This entry searches 11 crystals of space group R3m for one with a minimum direct gap of 1.6 eV, allowing 0.1 eV. I calculate candidates in turn with PBE+D4, using CP2K. The crystal structures had been relaxed with PBEsol before these calculations.

The mean atomic mass of each candidate is already known and is listed below.

```
candidate    mean atomic mass (u)
MgCd4Te2Se3                 96.61
Al5Sb4As                    69.69
Zn5SeS4                     53.41
ZnSe                        72.18
GaAlN2                      31.18
Zn5Te3S2                    77.38
KIO3                        42.80
ZnCdSe2                     83.93
ZnGaTlO4                    57.64
ZnS                         48.72
GaIn6P7                     69.68
```

Earlier results for crystals of space group R3m show that those with a higher mean atomic mass mostly have a smaller minimum direct gap. This guides the choice of the next candidate.

1. The calculation for ZnS, the first candidate, gives 2.2 eV.
2. The result is above the target. I turn to a crystal with a higher mean atomic mass, ZnGaTlO4 (57.64 u), which gives 0.5 eV.
3. The last two results, on a straight line, call for a mean atomic mass near 51.87 u. Zn5SeS4 comes closest with 53.41 u and gives 1.6 eV.

So this is the crystal that fits the target of 1.6 eV. The search ends after three runs.